# Which of the crystals of two elements meets a set maximum zone-centre phonon frequency without LO shift

This search looked for a maximum zone-centre phonon frequency without LO shift of 170 cm⁻¹, within 20 cm⁻¹, among 13 crystals of two elements. The maximum zone-centre phonon frequency without LO shift was computed candidate by candidate with PET-OMat-S in UPET 0.3.1.

Each candidate's volume per atom, as obtained in earlier calculations, is given in the following table.

```json
[
  {"candidate": "SnO2", "structure": "rutile", "volume per atom (Å³)": 12.63},
  {"candidate": "Ni3Pd", "structure": "P6_3/mmc", "volume per atom (Å³)": 12.02},
  {"candidate": "Th2Pd", "structure": "I4/mcm", "volume per atom (Å³)": 26.76},
  {"candidate": "TiW", "structure": "Cmmm", "volume per atom (Å³)": 16.22},
  {"candidate": "Au5Pd3", "structure": "I4/mmm", "volume per atom (Å³)": 16.87},
  {"candidate": "Li3Sb", "structure": "Fm-3m", "volume per atom (Å³)": 17.57},
  {"candidate": "Al7Pt", "structure": "R-3m", "volume per atom (Å³)": 16.19},
  {"candidate": "FeN", "structure": "zinc blende", "volume per atom (Å³)": 9.43},
  {"candidate": "FePd3", "structure": "Cmmm", "volume per atom (Å³)": 14.66},
  {"candidate": "Cd6Mo", "structure": "Fm-3m", "volume per atom (Å³)": 22.12},
  {"candidate": "Ni2W", "structure": "I4/mmm", "volume per atom (Å³)": 12.49},
  {"candidate": "La2O3", "structure": "P-3m1", "volume per atom (Å³)": 16.59},
  {"candidate": "CsAu", "structure": "CsCl type", "volume per atom (Å³)": 41.84}
]
```

Earlier results for crystals of two elements showed that those with a larger volume per atom mostly had a lower maximum zone-centre phonon frequency without LO shift. This trend guided the choice of candidates.

For Th2Pd, the first candidate, the result was 142 cm⁻¹.

The result lay below the target. The next candidate, Cd6Mo, had a smaller volume per atom (22.12 Å³) and gave 175 cm⁻¹.

This crystal met the target, so the search stopped here.